**Matching a target transverse speed of sound within crystals of space group P3m1 that contain sulfur**

To find which of 12 crystals of space group P3m1 that contain sulfur has a transverse speed of sound of 1.73 km/s within 0.03 km/s, candidates are calculated one at a time with PBEsol in GPAW 26.7.0.

Earlier calculations provide the mean nearest-neighbour distance for all candidates, shown in the table.

<table>
<tr><th>candidate</th><th>mean nearest-neighbour distance (Å)</th></tr>
<tr><td>MgCd2SeS2</td><td>2.50</td></tr>
<tr><td>Cd6TeSe3S2</td><td>2.59</td></tr>
<tr><td>Ge2SnSe2S</td><td>2.71</td></tr>
<tr><td>Zn3Cd3Se5S</td><td>2.49</td></tr>
<tr><td>Zn2SeS</td><td>2.36</td></tr>
<tr><td>Zn2TeS</td><td>2.40</td></tr>
<tr><td>Zn2HgTeS2</td><td>2.43</td></tr>
<tr><td>Cd2HgS3</td><td>2.53</td></tr>
<tr><td>Cd2TeS</td><td>2.59</td></tr>
<tr><td>MgZnSeS</td><td>2.42</td></tr>
<tr><td>Hg2TeS</td><td>2.62</td></tr>
<tr><td>Zn2HgTe2S</td><td>2.55</td></tr>
</table>

In earlier results for crystals of space group P3m1 that contain sulfur, mean nearest-neighbour distance and transverse speed of sound have mostly moved in opposite directions, a larger mean nearest-neighbour distance going with a lower transverse speed of sound. This helps decide which candidate to try. For the first candidate, Cd6TeSe3S2, the result is 1.66 km/s. That is too low, so a crystal with a smaller mean nearest-neighbour distance comes next: Zn2HgTe2S, whose mean nearest-neighbour distance is 2.55 Å. It gives 1.71 km/s. This is the crystal the search was looking for, found after two runs.